This report tracks a search: we vary the biaxial strain in the (11-20) plane for SiGe4Sn (P3m1) until its density reaches 4.86 g/cm³ within 0.01 g/cm³, calculating with PBE in VASP 6.6.1. We restrict the search to -2.25, -1.5, -0.75 and 0 %, since the setup allows runs at these settings only.

We begin with a run at −2.25 %, which gives 4.96 g/cm³.

The last run leaves the value too high. It is known that stretching a crystal usually lowers its density. Accordingly, the next run takes −0.75 %, giving 4.86 g/cm³. The result matches 4.86 g/cm³ within the tolerance, and the search stops after two runs.